Problem: at which biaxial strain in the (0001) plane does the maximum zone-centre phonon frequency without LO shift of GeC (P6_3mc) reach 702.6 cm⁻¹, within 2.0 cm⁻¹? I answer this with MACE-MPA-0 calculations in MACE. I can only carry out calculations at -2, -1, 0, +1 and +2 % and at no other setting.

My first calculation is at 0 %, and the result is 688.4 cm⁻¹. The result falls short of the target. I do not yet know the direction, so I try +2 % next, giving 672.7 cm⁻¹. A straight line through the last two runs reaches the target at about -1.8 %. The nearest available setting is -2 %, which gives 703.0 cm⁻¹. That is within tolerance: -2 % gives 703.0 cm⁻¹. I made three runs to get here.